We search for the biaxial strain in the (001) plane that brings the electron mean free path at 300 K of TiRu (CsCl type) to 33.73 nm, allowing 0.07 nm, using PBEsol in the unnamed plane-wave code. Only the settings -0.5, 0, +0.5 and +1 % can be computed, and the search is restricted to them.

At 0 %, the first result is 34.12 nm. This is too high, and one run does not show which way to go. A second run at +0.5 % gives 33.68 nm. The result is close enough to 33.73 nm, and no further runs are needed. An interpolation between the runs puts the exact value of 33.73 nm at about +0.443 %.